The question is at which biaxial strain in the (100) plane the minimum direct gap of Ga6AsP5 (Pmm2) reaches 1.93 eV, within 0.02 eV. I answered it with HSE06@PBE calculations in GPAW. The crystal structures were relaxed with PBE beforehand, and these calculations use those geometries. Runs are restricted to the following settings: -0.8, 0, +0.8 and +1.6 %.

Starting at 0 %, the result is 2.08 eV. That is too high, and one run does not show which way to go, so the second run is at −0.8 %. It gives 2.18 eV. The last step went the wrong way, so the next run is at +0.8 %, on the other side. It gives 1.92 eV. The value is acceptably close to 1.93 eV, so no further runs are needed. Between the calculated points, 1.93 eV would be hit at about +0.750 %.